# Matching a set shear modulus among crystals that contain bismuth

Using SevenNet-l3i5 in SevenNet, candidates from 12 crystals that contain bismuth are calculated one after another until one has a shear modulus of 13 GPa, within 2 GPa. Known formation energy of the candidates, from earlier calculations, is listed below.

```json
[
  {"candidate": "Ba6GaBiO2 (P4/mmm)", "formation energy (eV/atom)": -1.3792},
  {"candidate": "In2Ni3Bi2 (C2/m)", "formation energy (eV/atom)": -0.0738},
  {"candidate": "K2TaBiO6 (Amm2)", "formation energy (eV/atom)": -1.8684},
  {"candidate": "Li6BiAsO8 (P2)", "formation energy (eV/atom)": -1.6554},
  {"candidate": "CoAgBi4 (P2_1/c)", "formation energy (eV/atom)": 0.0972},
  {"candidate": "CsBiF4 (R-3m)", "formation energy (eV/atom)": -2.6137},
  {"candidate": "Mg2BiSb3O12 (Cmm2)", "formation energy (eV/atom)": -1.6212},
  {"candidate": "Ba2ScBiO6 (P4/mmm)", "formation energy (eV/atom)": -2.3690},
  {"candidate": "Ba6Na2BiSbO12 (R-3)", "formation energy (eV/atom)": -2.1803},
  {"candidate": "NbBiO5 (Cc)", "formation energy (eV/atom)": -1.5860},
  {"candidate": "In2BiSe4 (P4/nnc)", "formation energy (eV/atom)": -0.4813},
  {"candidate": "Ga5BiSb4 (R3m)", "formation energy (eV/atom)": -0.0926}
]
```

Guide for crystals that contain bismuth, from earlier results: a higher formation energy mostly comes with a lower shear modulus.

The first candidate is In2BiSe4. Its shear modulus comes out at 10 GPa.

Too low, so next is Ba6GaBiO2, with its lower formation energy (-1.3792 eV/atom). It comes out at 13 GPa.

This crystal is the one looked for, found after two runs.